The share of Ni replaced by Cu giving Ni3Pt (Cmmm) a lattice parameter c of 2.641 Å (within 0.001 Å) is sought. Each run uses PET-OMat-S in UPET. Runs are available only at 0, 4.17, 8.33 and 16.67 %.

Start at 4.17 %. Result: 2.638 Å. Value too low. Probe at 16.67 % to find the direction: 2.644 Å. From a linear fit to the last two runs, target near 10.4 %. Closest setting 8.33 % gives 2.641 Å. That meets the tolerance. No further runs needed.